Using UPET 0.3.1 with PET-MAD-S 1.6, we search for the pressure that gives MgBi2O5 (Cmcm) a lattice parameter c of 10.6936 Å, accepting any result within 0.0100 Å of this value. Runs are available at 0, 3, 6 and 9 GPa and at no other setting.

The first run, at 0 GPa, gives 10.9367 Å. As the current result is too high and pressure usually shortens the lattice parameters, the search continues on the side this indicates, with 6 GPa. That run gives 10.7625 Å. Drawing a straight line through the two most recent results, we estimate that the target is reached near 8.4 GPa. We therefore run at 9 GPa, the closest available setting, and obtain 10.6868 Å. With this value inside the tolerance, the search is complete after three runs.